Which of 9 crystals of two elements has an effective hole mass of 0.7 mₑ, within 0.1 mₑ? We calculate the effective hole mass for one candidate at a time, with LDA in SIESTA. Before these calculations, all structures had been relaxed with PBEsol. The band gap of every candidate is known from earlier calculations. Here they are.

| candidate | structure | band gap (eV) |
|---|---|---|
| Si3Ge | Cm | 0.48 |
| PbF2 | Pnma | 4.16 |
| AlP | wurtzite | 1.81 |
| HfO2 | Pca2_1 | 4.21 |
| Nb2O5 | Pmm2 | 1.22 |
| BaF2 | Pnma | 6.88 |
| GaN | wurtzite | 2.05 |
| Li2S | antifluorite | 3.25 |
| AlN | wurtzite | 4.40 |

Among crystals of two elements, a larger band gap mostly goes with a larger effective hole mass. Earlier results show this. It guides our choice.

The search begins with AlP, which gives 0.4 mₑ. This is too low. So we pick a crystal with a larger band gap: GaN, with 2.05 eV. It gives 0.4 mₑ. Too low. We need a larger band gap, so we take Li2S (3.25 eV). It gives 0.7 mₑ. This is the crystal we want. It took three runs to find it.